Target for this search: a refractive index of 1.9, within 0.1, among 11 crystals that contain nitrogen. Candidates are calculated in turn with r2SCAN in the unnamed plane-wave code.

Each candidate's band gap, taken from earlier calculations, appears in the following table.

```
candidate	band gap (eV)
Zn4SiGe3N8 (P1)	2.43
GaN (zinc blende)	2.17
Y2ScGaN4 (Pm)	2.01
WN2 (P-6m2)	1.25
Ge2SiN4 (P2_1/m)	3.47
Sc4InN5 (I4/m)	1.32
MgBe2N2 (P-3m1)	4.79
CuAg2Se3C3N3 (Cm)	2.03
ZnGa2SiN4 (I-42m)	3.00
HfSi5N8 (R-3m)	2.45
NaPN2 (I-42d)	5.30
```

For crystals that contain nitrogen, earlier results indicate that refractive index mostly falls where band gap is larger. The search uses this to pick candidates.

The first candidate is MgBe2N2, with a refractive index of 2.1. Too high. Next is NaPN2, whose band gap of 5.30 eV is larger, with a result of 1.9. The search is complete after two runs, since this crystal meets the target.